For TiSiGe (Fdd2), we search for the biaxial strain in the (001) plane that brings the density to 5.31 g/cm³. A result within 0.02 g/cm³ counts as a match. The method is PBE, and the program is CP2K 2026.2. Only the following settings are possible for the runs: -1.6, -0.8, 0, +0.8 and +1.6 %.

The first result, at 0 %, is 5.40 g/cm³. It is known that stretching a crystal usually lowers its density. The current value is too high, so the next setting was +0.8 %. This run gave 5.32 g/cm³. That is close enough to the target of 5.31 g/cm³. The search stops here.